Which of 11 bismuth-doped crystals has a change in volume per atom of 1.2 % within 0.2 %? Change in volume per atom is calculated one candidate at a time with MACE-MPA-0 in MACE 0.3.16. Known distances to the site's neighbours of the candidates, taken from earlier calculations, are listed below.

```
candidate    crystal structure                      defect  mean distance to neighbours (Å)
Si3N4                    I-43d  Bi-doped, cell of 28 atoms                            2.199
Si3Ge3N8                    Cc  Bi-doped, cell of 28 atoms                            2.153
SiSn                       R3m  Bi-doped, cell of 32 atoms                            2.886
SnSe2                 I4_1/amd  Bi-doped, cell of 24 atoms                            2.941
MgMnTe2                  P-4m2  Bi-doped, cell of 32 atoms                            3.076
Si2GeO6                     C2  Bi-doped, cell of 36 atoms                            2.145
Mg2SnSe3                  Immm  Bi-doped, cell of 30 atoms                            2.946
ZrGeO4                  I4_1/a  Bi-doped, cell of 24 atoms                            2.131
Zn2Cd3Se2S3                 Cm  Bi-doped, cell of 30 atoms                            2.699
SnPbSe2                   R-3m  Bi-doped, cell of 28 atoms                            3.005
GeSnO4                 P-42_1m  Bi-doped, cell of 24 atoms                            2.181
```

Among bismuth-doped crystals, those with a larger distance to the site's neighbours have mostly had a smaller change in volume per atom in earlier results, which guides the search.

Candidate 1 is Bi-doped SnSe2, with a change in volume per atom of 2.6 %.

Above the target, so a larger distance to the site's neighbours is tried next. Bi-doped SnPbSe2, at 3.005 Å, gives 0.2 %.

Linear estimate: distance to the site's neighbours of about 2.978 Å. Closest remaining candidate Bi-doped Mg2SnSe3 (2.946 Å) gives 0.9 %.

After three runs, the search stops without a result. Its rule and the values found so far call for a distance to the site's neighbours between 2.941 Å and 2.946 Å, and no candidate left to try lies in that range. The closest value, 0.9 %, belongs to Bi-doped Mg2SnSe3.